Here is our question. Which of 11 crystals that contain sodium has a band gap of 0.361 eV, within 0.090 eV? We calculate the band gap for one candidate at a time, using LDA in GPAW. Keep in mind how the structures were prepared. They were relaxed earlier with PBEsol. Before starting, look at the mean atomic mass. The table gives it for all candidates.

| candidate | mean atomic mass (u) |
|---|---|
| Na3Sb (P6_3/mmc) | 47.7 |
| NaAsTe2 (P4/mbm) | 88.3 |
| NaCeTi2O6 (Fm-3m) | 35.5 |
| NaS (P6_3/mmc) | 27.5 |
| NaBiS2 (I4_1/amd) | 74.0 |
| BaNaSi4 (P2/m) | 45.4 |
| NaN3 (C2/m) | 16.3 |
| NaTi2BiO6 (I-42m) | 42.4 |
| Na4TlBrF4 (R-3m) | 45.2 |
| NaLaTi2O6 (I-42m) | 35.4 |
| Na2LiN3O6 (Imm2) | 15.9 |

We can use earlier results for crystals that contain sodium. In these, a higher mean atomic mass usually comes with a smaller band gap. So the mean atomic mass helps us choose.

We start with Na2LiN3O6. The calculation gives 2.043 eV.

The result is above what we want. We turn to Na4TlBrF4, which has a higher mean atomic mass of 45.2 u. Its calculation gives 0.541 eV.

A straight line through the last two results puts the target at a mean atomic mass of about 48.7 u. Of the remaining candidates, Na3Sb comes nearest (47.7 u), and it gives 0.376 eV.

This crystal fits. The search is over.